Goal: find the biaxial strain in the (0001) plane that brings the strain normal to the plane of Zr10Al3Sb3 (P-62m) to 1.233 %, give or take 0.200 %. Method: SevenNet-l3i5, code: SevenNet. Only -2.4, -1.2, +1.2 and +2.4 % are available as settings for a run.

A first calculation at +1.2 % yields −1.203 %. The current result is too low. It helps to recall that a crystal that is stretched in a plane usually gets thinner across it. Following that, we moved to −2.4 %, with a result of 2.527 %. A straight line through the last two runs reaches the target at about −1.2 %. The nearest setting we can use is −1.2 %, and it gives 1.285 %. This is within the tolerance, and the search is complete after three runs.